## Choosing the pressure that gives MnCd2O4 (I4/mmm) a target volume per atom

Problem: at which pressure does the volume per atom of MnCd2O4 (I4/mmm) reach 11.07 Å³, within 0.02 Å³? We answer this with PBEsol calculations in GPAW. Calculations are available only at the following settings: 0, 2.5, 5 and 7.5 GPa.

We begin at 0 GPa and obtain 11.22 Å³.

So far the result is too high. We know that pressure lowers the volume per atom. Following that, the next run uses 5 GPa and yields 10.93 Å³.

A straight line through the last two runs reaches the target at about 2.6 GPa. The nearest available setting is 2.5 GPa, which gives 11.07 Å³.

That value lies close enough to the target of 11.07 Å³, and the search stops after three runs.